Calculations with PBE in PySCF 2.15.1 are run on 13 crystals that contain cadmium in turn. The aim is a band gap of 1.41 eV. The tolerance is 0.08 eV. The structures used here come from a prior relaxation with PBEsol.

For all candidates, the mean atomic mass is known in advance. It is listed in the following table.

| candidate | mean atomic mass (u) |
|---|---|
| TiCdPd2 (P4/mmm) | 93 |
| CdSnPbTe2Se (Cm) | 129 |
| CdPbSeS (R3m) | 108 |
| CdZnS2 (P3m1) | 60 |
| EuCdCuPd (F-43m) | 109 |
| Ba2CdAs2 (Cmc2_1) | 107 |
| CdS (NiAs type) | 72 |
| CsCdBr3 (P6_3/mmc) | 97 |
| Zn5CdS6 (P3m1) | 53 |
| CdPbSe2 (P4/mmm) | 119 |
| CdHg2PbSe4 (P3m1) | 130 |
| CdTiO3 (R32) | 42 |
| Cd2Pt (antifluorite) | 140 |

Earlier results for crystals that contain cadmium show that those with a higher mean atomic mass mostly have a smaller band gap. This guides the choice of candidates.

The search begins with Zn5CdS6, which gives a band gap of 1.72 eV.

This result is too high. The next candidate therefore has a higher mean atomic mass. It is CdZnS2, with a mean atomic mass of 60 u. Its result is 1.42 eV.

This crystal meets the tolerance. The search among candidates is complete.